This section searches 9 films that contain cobalt for a net spin moment per atom of 0.63 μB within 0.03 μB, calculating one candidate at a time with LDA in VASP. Structural relaxation preceded the calculations and was carried out with PBEsol.

From earlier calculations, the density of states near the Fermi level of the candidates is as follows.

| candidate | crystal structure | film | DOS within 0.2 eV of the Fermi level (states/eV per atom) |
|---|---|---|---|
| ThCo2As2(100) | P4/nmm | 8.3 Å | 0.8 |
| CoRuSiGe(100) | P2_1 | 9.2 Å | 0.5 |
| Co2B(101) | I4/mcm | 6.4 Å | 1.3 |
| La2Co2Se2O3(100) | I4/mmm | 6.0 Å | 0.6 |
| VCo2Sn(110) | Heusler | 8.4 Å | 1.1 |
| Co2Pd7(311) | – | 10 Å, Co at the surface | 1.6 |
| CoCu2(001) | I4/mmm | 22.0 Å | 0.9 |
| CoPt(11-20) | WC type | 9.4 Å | 1.4 |
| MnCdCoSi(110) | P4mm | 5.8 Å | 0.9 |

Earlier results for films that contain cobalt show that those with a higher density of states near the Fermi level mostly have a larger net spin moment per atom. This guides the choice of the next candidate.

1. Starting with CoPt(11-20), one obtains 1.10 μB.
2. Being above the target, the result points to a crystal with a lower density of states near the Fermi level. For CoCu2(001), with 0.9 states/eV per atom, the calculation gives 0.50 μB.
3. The value lies below the target. Choosing a higher density of states near the Fermi level, the next candidate is VCo2Sn(110) at 1.1 states/eV per atom, giving 0.19 μB.
4. The rule of thumb fails for VCo2Sn(110), whose result moved away from the target. Factors other than the density of states near the Fermi level evidently contribute, and further candidates are examined. Since the value is too low, the search moves to a higher density of states near the Fermi level and takes Co2B(101) (1.3 states/eV per atom), which yields 0.63 μB.

Since this crystal matches the target of 0.63 μB, the search concludes with it.